# GeSe (single layer): share of Se replaced by Te required for a specified lattice parameter b

Target: a lattice parameter b of 4.372 Å for GeSe (single layer), within 0.006 Å. Setting varied: share of Se replaced by Te. Each run is calculated with PBE in Quantum ESPRESSO. Runs are available only at the following settings: 0, 25, 50, 75 and 100 %.

At 50 %, the first run yields 4.353 Å. The result lies below the target. To find the direction, a second run at 25 % is needed, and it gives 4.331 Å. The linear estimate from the last two runs is about 72 %. The run at 75 %, the closest available setting, gives 4.372 Å. That lies within the tolerance, which ends the search.